Tuning the volume per atom of CsAu (CsCl type) by biaxial strain in the (110) plane

For CsAu (CsCl type), the biaxial strain in the (110) plane is sought at which the volume per atom equals 37.429 Å³ within a tolerance of 0.070 Å³. The calculations use AM05 in SIESTA 5.4.2. At settings other than 0, +0.8, +1.6 and +2.4 %, no runs could be done.

A first run is made at +2.4 %. It gives 38.310 Å³. The current result is too high, and stretching a crystal usually gives it more volume. This fixes the side on which the next setting is chosen. At +1.6 % the calculation gives 37.874 Å³. By a linear estimate based on the last two runs, the target lies at about +0.78 %. The next run is therefore at +0.8 %, with the result 37.434 Å³. This lies within the tolerance, and the search ends after three runs.